Finding the strain along [110] under uniaxial stress that gives HfTiN2 (P4/mmm) a wanted volume per atom

This entry determines, by PBEsol calculations in VASP, the strain along [110] under uniaxial stress at which HfTiN2 (P4/mmm) attains a volume per atom of 10.51 Å³ within 0.01 Å³. I can only run calculations at the following settings: -1.6, -0.8, 0, +0.8 and +1.6 %.

The first run, at +1.6 %, gives 10.57 Å³. Because stretching a crystal usually gives it more volume, a value that is too high tells me which side to search. I choose 0 % and obtain 10.45 Å³. The linear estimate through the last two points is +0.80 %. Taking the nearest available setting, +0.8 %, I obtain 10.51 Å³. This result lies close enough to 10.51 Å³, and the search ends after three runs.